This section locates, by r2SCAN calculations in the unnamed plane-wave code, the strain along [010] under uniaxial stress for which the product of resistivity and mean free path of TiSi2 (Fddd) equals 12.109 ×10⁻¹⁶ Ω m² within 0.010 ×10⁻¹⁶ Ω m². The crystal structures had been relaxed with PBEsol before these calculations. Calculations are available only at -1.5, -0.75, 0, +0.75 and +1.5 %.

The calculation at 0 %, the starting point, gives 12.086 ×10⁻¹⁶ Ω m². The value is too low. One run cannot indicate the direction, so we add a second run at -1.5 %, which gives 11.963 ×10⁻¹⁶ Ω m². We reverse direction to +0.75 %, since the previous step led away from the target. This gives 12.148 ×10⁻¹⁶ Ω m². Between 0 % and +0.75 %, two adjacent settings, the result passes through 12.109 ×10⁻¹⁶ Ω m² without either run falling within the tolerance. The search thus ends without a match. The nearest result, 12.086 ×10⁻¹⁶ Ω m², belongs to 0 %, and interpolation places the target at about +0.28 %.